Adjusting pressure to reach a chosen band gap in Al2O3 (Amm2)

This search looks for the pressure at which Al2O3 (Amm2) reaches a band gap of 4.15 eV, within 0.02 eV. I ran the calculations with PBEsol in the unnamed code. My runs are restricted to a fixed set of settings, namely -2, -1, 0, 0.3, 0.7, 1.5, 3, 7.5 and 10 GPa.

At -1 GPa, the first result was 3.98 eV. The value is below the target. To find the direction, I tried 1.5 GPa, which gave 4.06 eV. From a straight line through the last two runs I expected the target near 4.31 GPa. The run at 3 GPa, the nearest setting, gave 4.10 eV. The direction was right, the step too small. At 7.5 GPa I obtained 4.18 eV. I found no setting that gives 4.15 eV within the tolerance. The settings 3 GPa and 7.5 GPa are adjacent, and their results lie on either side of the target without reaching it. Of the two, 7.5 GPa comes closest with 4.18 eV. Interpolating linearly, the target would be reached at about 5.81 GPa.

I summarize the runs in the table that follows, keeping the order in which they were run.

```
pressure (GPa)	band gap (eV)
-1	3.98
1.5	4.06
3	4.10
7.5	4.18
```